### Search over share of Nb replaced by W for a chosen Poisson's ratio of Nb (bcc)

Using MACE-MPA-0 in MACE 0.3.16, I search for the share of Nb replaced by W that gives Nb (bcc) a Poisson's ratio of 0.320, with a tolerance of 0.004. Only the following settings can be used for a run: 12.5, 62.5, 75 and 100 %.

I start at 75 %, which gives 0.329.

This is too high. To learn which way to move, I run a second point at 62.5 %, which gives 0.339.

Since the result moved away from the target, I go the other way, to 100 %, and get 0.320.

That is within the tolerance, so the search stops here.